The aim was to find the biaxial strain in the (100) plane at which the in-plane stress of AlIn3Sb4 (Pmm2) reached 1.23 GPa, within 0.10 GPa. Calculations with PBEsol in VASP 6.6.1 were used. Runs were possible only at -1.5, -0.75, +0.75 and +1.5 %.

Run 1 was made at −1.5 % and gave −1.34 GPa. The last value came out too low. As more stretching needs more tensile stress, the appropriate side was clear, and −0.75 % produced −0.66 GPa. A linear estimate from the last two runs put the target near +1.33 %. The run at +1.5 %, the closest setting available, gave 1.18 GPa. The result fell inside the tolerance, so no further runs were made. The search took three runs.

For reference, each run is listed below in order of execution.

```
strain (%)  in-plane stress (GPa)
−1.5                        −1.34
−0.75                       −0.66
1.5                          1.18
```